The question is which of 12 crystals that contain tin comes within 0.070 km/s of a longitudinal speed of sound of 3.806 km/s. Calculations with PET-OMAD-S in UPET check one candidate at a time. Each candidate already has a calculated mean nearest-neighbour distance. The values are these:

```
candidate,structure,mean nearest-neighbour distance (Å)
SiGeSn2,P2/c,2.559
CaGaSnH,P3m1,2.146
Si2Ge4SnPb,I-4,2.475
ZrTi3Ni4Sn4,P-43m,2.553
Cu2GeSnP4,I-4,2.287
NaSnP,P6_3mc,2.713
CdCu2SnSe4,Aem2,2.423
Zn2SnPbSb2As2,Ama2,2.549
SnPb3Te4,Pm-3m,3.204
KSnSb,P6_3mc,3.097
CdSnBiAs,R3m,2.687
Li2HgSnSe3S,Cm,2.462
```

Earlier results for crystals that contain tin show a trend: as the mean nearest-neighbour distance grows, the longitudinal speed of sound mostly falls. This trend steers the choice of the next candidate. The search begins with CdSnBiAs, whose longitudinal speed of sound is 2.857 km/s. The result stays under the target. The next candidate, Cu2GeSnP4, has a smaller mean nearest-neighbour distance (2.287 Å) and gives 4.863 km/s. From a straight line through the last two points, the target falls at a mean nearest-neighbour distance of about 2.498 Å. We take Si2Ge4SnPb (2.475 Å), the nearest one left, and get 4.171 km/s. A linear estimate points to a mean nearest-neighbour distance of roughly 2.574 Å. The closest remaining candidate is SiGeSn2, with 2.559 Å. It yields 3.856 km/s. That is within the tolerance, so this crystal is the one sought. The search stops here.